The aim is to find the pressure at which the change in volume per atom of Si2GeO6 (C222) reaches -5.60 %, to within 0.20 %. Calculations with rigid-ion Morse in LAMMPS 22 Jul 2025 are used for this. The choice of setting is confined to 2, 4, 6 and 8 GPa.

First run: -1.51 % at 2 GPa. An extreme setting was tried first and gave too high a value. The remaining options all lie on one side, so 4 GPa comes next: -2.93 %. The straight line through the two most recent runs meets the target at about 7.8 GPa. At 8 GPa, the nearest setting, the result is -5.56 %. That meets the target of -5.60 % within the tolerance, and the search stops after three runs.